We search for the pressure that brings the density of KI (rock salt) to 3.74 g/cm³, with a tolerance of 0.04 g/cm³. Each run uses PBEsol in VASP 6.6.1. The choice of settings is limited to 0, 1, 2, 3 and 4 GPa.

The first run, at 1 GPa, gives 3.42 g/cm³.

It is known that pressure raises the density. The value so far is too low, so the next run uses 2 GPa, with a result of 3.61 g/cm³.

The linear estimate from the last two runs is about 2.7 GPa. We use the closest setting, 3 GPa, and get 3.76 g/cm³.

The deviation from the target of 3.74 g/cm³ is within the tolerance, so no further runs are needed.